We want to find the share of Sb replaced by P at which BSb (zinc blende) has a density of 5.04 g/cm³, give or take 0.20 g/cm³. To find it, we run PET-OMAD-S+D3(BJ) calculations in UPET. The available settings are limited to 0, 25, 50, 75 and 100 %.

At 100 %, the first calculation yields 3.08 g/cm³. The value from the first run, made at one end of the range of settings, is too low. The remaining candidates all lie on one side of it. Taking 50 % next, we get 5.16 g/cm³. The result falls within the tolerance, so the search is finished after two runs. An interpolation between the runs puts exactly 5.04 g/cm³ at about 52.9 %.